This record addresses the following question: at which biaxial strain in the (001) plane does the volume per atom of GaP (zinc blende) reach 20.85 Å³, within 0.04 Å³? The answer is determined by calculations with PBE in SIESTA. Calculations are available only at the following settings: -1.6, -0.8, 0, +0.8 and +1.6 %.

At +0.8 %, the initial calculation yields 21.43 Å³. As stretching a crystal usually gives it more volume, and the value obtained so far was too high, the search continued with -0.8 %. The result was 21.04 Å³.

A straight line through the last two runs reaches the target at about -1.58 %. The nearest available setting is -1.6 %, which gives 20.83 Å³. This meets the target: at -1.6 %, the value is 20.83 Å³.